Target lattice parameter c of MoP (WC type) via control of share of P replaced by As

This search determines the share of P replaced by As that brings the lattice parameter c of MoP (WC type) to 3.2187 Å, within 0.0070 Å. Calculations use SCAN+rVV10 and are performed in VASP. Runs are available only at the following settings: 0, 33.3, 66.7, 83.3 and 100 %.

Starting at 66.7 %, the result is 3.2621 Å. Result too high. To establish the direction, the next run is at 0 %: 3.1768 Å. A straight line through the last two runs reaches the target at about 33 %. The nearest available setting is 33.3 %, which gives 3.2181 Å. The search is terminated: the tolerance is satisfied after three runs.